Which share of Ru replaced by Os gives RuP2 (Pnnm) a bulk modulus of 195.57 GPa, within 0.80 GPa? To find out, we calculate the bulk modulus with PET-OMat-S in UPET at several settings. Only the settings 0, 25, 50, 75 and 100 % are open to calculation, and no values in between can be tried.

The first run, at 25 %, gives 192.76 GPa.

We are below the target, and one run cannot show the way. A second run, at 75 %, gives 200.70 GPa.

A straight line through the last two runs reaches the target at about 43 %. The nearest setting available is 50 %, which gives 195.91 GPa.

This is within the tolerance, and the search ends here after three runs.